Finding the biaxial strain in the (001) plane that gives TiNbSi2 (Immm) a chosen volume per atom

The target is a volume per atom of 15.51 Å³ for TiNbSi2 (Immm), with a tolerance of 0.01 Å³. We vary the biaxial strain in the (001) plane and calculate each setting with PBE in CP2K 2026.2. Only the settings -0.5, 0, +0.5 and +1 % can be computed, and the search is restricted to these values.

At 0 %, the first calculation gives 15.35 Å³. The result so far is too low, and stretching a crystal usually gives it more volume. On that basis the search continues with +0.5 %, which returns 15.43 Å³. A linear estimate from the last two runs puts the target near +1.00 %. We run at +1 %, the closest setting available, and get 15.51 Å³. With this result inside the tolerance, the search is complete. It took three runs in total.

Below, the same runs are set out in a single table, in the order in which they were carried out.

| strain (%) | volume per atom (Å³) |
|---|---|
| 0 | 15.35 |
| 0.5 | 15.43 |
| 1 | 15.51 |